Target: a density of 4.62 g/cm³ for Mg6ZnCdO8 (P4/mmm), within 0.01 g/cm³. Setting varied: biaxial strain in the (001) plane. Method: PET-MAD-S 1.6 in UPET 0.3.1. Only the settings -0.75, 0, +0.75 and +1.5 % can be used here, so any value in between has to be judged from these runs.

The first run, at 0 %, gives 4.71 g/cm³. At this point the result is too high. It is known that stretching a crystal usually lowers its density. Following that, the next run uses +1.5 %, and the value there is 4.62 g/cm³. That result is close enough to the target, and the search ends.